This search finds the pressure that brings the minimum direct gap of GaInP2 (Cm) to 1.090 eV, with a tolerance of 0.007 eV. All runs were done with PBEsol in VASP 6.6.1. Only the settings 0, 0.5, 1, 1.5 and 2 GPa can be used here, so any value in between has to be judged from these runs.

A first calculation at 2 GPa returns 1.159 eV. Starting from an extreme setting, the first result was too high. Settings on that side are exhausted by definition, so we move inward to 1.5 GPa. The result there is 1.124 eV. A straight line through the last two runs reaches the target at about 1.01 GPa. The nearest available setting is 1 GPa, which gives 1.088 eV. This is acceptably close to the target of 1.090 eV, so the search is complete.